This search aimed to find the pressure that brings the volume per atom of AlInAs2 (P-4m2) to 25.058 Å³, within 0.040 Å³. All runs used PET-MAD-S 1.6+D3(BJ) in UPET 0.3.1. The possible settings were 0, 0.5, 1 and 2 GPa, and runs were restricted to these.

We started at 0 GPa, which gave 25.136 Å³. Because pressure lowers the volume per atom and the last result was too high, the next setting followed directly: 0.5 GPa. Its run gave 24.943 Å³. The search ended without a match. The target of 25.058 Å³ lay between the results for 0 GPa and 0.5 GPa, which are adjacent settings, yet both missed the tolerance. 0 GPa came closest at 25.136 Å³. Linear interpolation put the target at about 0.20 GPa.